The aim here is to find the biaxial strain in the (010) plane at which the volume per atom of Ge2BiSbTe5 (Cm) equals 34.5 Å³ to within 0.1 Å³. The calculations use PBE as implemented in the unnamed code. Calculations are available only at 0, +1, +2 and +3 %.

The search starts at +1 %, where the result is 33.7 Å³.

So far the value is too low. It is known that stretching a crystal usually gives it more volume. The next run accordingly used +3 % and obtained 35.0 Å³.

A linear estimate from the last two runs places the target near +2.2 %. The closest setting that can be used is +2 %, and it yields 34.3 Å³.

The search ends without a suitable setting. The target 34.5 Å³ lies between the results for the neighbouring settings +2 % and +3 %, but neither falls within the tolerance. The closest is +2 %, with 34.3 Å³, and a straight line between the two results reaches the target at about +2.3 %.

Every run mentioned above appears in the following table, ordered as the runs were carried out.

```
strain (%),volume per atom (Å³)
1,33.7
3,35.0
2,34.3
```